The target is a mean nearest-neighbour distance of 2.3885 Å (within 0.0020 Å) for Zn3CdSe2S2 (R3m). Calculations with Stillinger-Weber in LAMMPS 22 Jul 2025 locate the required biaxial strain in the (11-20) plane. We considered exclusively the values -1.2, 0, +1.2 and +2.4 %.

Starting from 0 %, the result is 2.4044 Å. Physical reasoning sets the next step: stretching a crystal usually moves its atoms apart. As the value is too high, the search continues at -1.2 % and obtains 2.3876 Å. This value is within the tolerance, and the search stops here after two runs. An interpolation between the runs places the exact value of 2.3885 Å near -1.14 %.